At which share of Ge replaced by Sn does the lattice parameter b of SiGe (Pmma) come to 4.221 Å, within 0.020 Å? Calculations with PBE, carried out in the unnamed code, are used to answer this. The settings for which runs can be made are limited to 0, 25, 50, 75 and 100 %. Values between or beyond these cannot be calculated.

The first run, at 100 %, gives 4.297 Å. The first run, at the extreme setting, gave a value that was too high, which leaves only one direction open. The run at 50 % comes next and yields 4.121 Å.

The straight line through the two most recent results meets the target at roughly 78 %. At 75 %, the nearest setting available, the result is 4.213 Å. This lies within the tolerance of the target value, and no further runs are needed.